This study addressed the biaxial strain in the (0001) plane required for a density of 8.323 g/cm³ in ZrMoN2 (P-6m2), within 0.008 g/cm³. The density was calculated with PET-OMAD-S using UPET. Only the settings -1, -0.5, 0, +0.5 and +1 % were available for the calculations.

The search began at 0 %, which gave 8.368 g/cm³. It is known that stretching a crystal usually lowers its density. As the current value was too high, +1 % was tried next and yielded 8.285 g/cm³. Drawing a straight line through the last two points gave an estimate of about +0.54 %. The nearest available setting was +0.5 %, which gave 8.326 g/cm³. The target of 8.323 g/cm³ was thus met within the tolerance, and no further runs were made.